Finding the biaxial strain in the (110) plane that gives HgTe (zinc blende) a chosen volume per atom

The aim is to find the biaxial strain in the (110) plane at which the volume per atom of HgTe (zinc blende) reaches 34.593 Å³, within 0.030 Å³. Calculations with PBEsol+SOC in VASP answer this. The calculations are available only at the following settings: 0, +0.5, +1 and +1.5 %.

The initial setting is 0 %. It gives 34.402 Å³. It is known that stretching a crystal usually gives it more volume. With the current value too low, this fixes the side on which the next setting lies. The run at +0.5 % gave 34.583 Å³. This result lies within the tolerance, so the search ends here.